**Selecting from crystals that contain cadmium by mean nearest-neighbour distance**

Which of 10 crystals that contain cadmium reaches a mean nearest-neighbour distance of 2.131 Å, within 0.030 Å? To answer this, the mean nearest-neighbour distance is computed with MACE-MPA-0 in MACE 0.3.16 for one candidate at a time. The following table lists the known mean atomic mass of each candidate.

| candidate | mean atomic mass (u) |
|---|---|
| MgCdSn2O4 (Pm) | 54.8 |
| Cd2SeS (C2/m) | 84.0 |
| Li2CdSiS4 (I-4) | 35.3 |
| CdCo2O3 (I-4m2) | 46.4 |
| Mg3CdO4 (Pm-3m) | 31.2 |
| Ca2ZnCdO4 (Cm) | 40.2 |
| ZnCdSeS (P3m1) | 72.2 |
| LiCdPO4 (I-4) | 30.6 |
| AlCd2AgTe4 (P1) | 108.8 |
| Cr6CdGe (Pm-3) | 62.1 |

For crystals that contain cadmium, a higher mean atomic mass has mostly been found together with a larger mean nearest-neighbour distance in earlier results. The search uses this to decide which candidate to calculate next.

Beginning with CdCo2O3, the workflow obtains a mean nearest-neighbour distance of 2.040 Å. The result falls short of the target, so the search moves to MgCdSn2O4, whose mean atomic mass of 54.8 u is higher. It gives 2.107 Å. The result matches the target of 2.131 Å within the tolerance, so the search stops with this crystal.